**RbAlO2 (Fd-3m): finding the biaxial strain in the (001) plane that gives a chosen band gap**

Which biaxial strain in the (001) plane brings the band gap of RbAlO2 (Fd-3m) to 3.22 eV, within 0.01 eV? Calculations with PBEsol, carried out in VASP, settle this. The available runs are limited to 0, +0.8, +1.6 and +2.4 %.

A first calculation at 0 % gives 3.35 eV.

With the first run at the edge of the range and its value too high, one side of the range is closed. The next run is at +1.6 %. Its value is 3.26 eV.

By a linear estimate, the target lies at about +2.31 %. The closest setting we can use is +2.4 %, which gives 3.20 eV.

Between the neighbouring settings +1.6 % and +2.4 %, the result passes the target of 3.22 eV. Neither setting comes within the tolerance. The closest value belongs to +2.4 % and is 3.20 eV. An estimate by straight-line interpolation gives about +2.13 % for the target.